# A screen of films with (010) faces for a given ionisation energy

The question here is which of the 10 films with (010) faces comes to an ionisation energy of 5.226 eV, to within 0.100 eV. Calculations are done one candidate at a time, with LDA in VASP. Geometry relaxation was done separately with PBE, and the resulting structures were used as they stood.

The candidates and their band gaps, as obtained in earlier calculations, are as follows:

| candidate | crystal structure | film | band gap (eV) |
|---|---|---|---|
| Ge2SnTe3(010) | Cm | 8.6 Å | 0.63 |
| InAlN2(010) | Pmc2_1 | 11.6 Å | 0.88 |
| Ge2BiSbTe5(010) | Cm | 12.3 Å | 0.55 |
| YSc3In3Bi2N9(010) | – | 7 Å, Bi at the surface | 0.59 |
| NbVO5(010) | Cm | 9.3 Å | 1.63 |
| Ge2TeS(010) | Cm | 6.0 Å | 0.78 |
| AlH3(010) | Pnnm | 7.4 Å | 2.66 |
| Cd4SeS3(010) | Cm | 6.4 Å | 1.77 |
| Si4GeSn(010) | Imm2 | 8.1 Å, H-capped | 0.80 |
| Ba2Sn(010) | Pnma | 11.4 Å | 0.18 |

Earlier results for films with (010) faces show that those with a larger band gap mostly have a higher ionisation energy, and this guided the choice of candidates.

1. The first candidate is AlH3(010), with an ionisation energy of 6.935 eV.
2. With the result too high, the next choice is Cd4SeS3(010), which has a smaller band gap (1.77 eV). The calculation gives 6.240 eV.
3. Draw a straight line through the last two results. It reaches the target near a band gap of 0.47 eV. The closest remaining candidate is Ge2BiSbTe5(010) (0.55 eV), and it gives 4.872 eV.
4. Taking the last two results as points on a straight line places the target at a band gap near 0.87 eV. With 0.88 eV, InAlN2(010) is the nearest remaining candidate. It gives 5.442 eV.
5. On a linear estimate the target corresponds to a band gap of about 0.75 eV. Among those left, Ge2TeS(010) lies closest with 0.78 eV. Its result is 5.263 eV.

As this is close enough to the target of 5.226 eV, no further crystals were examined.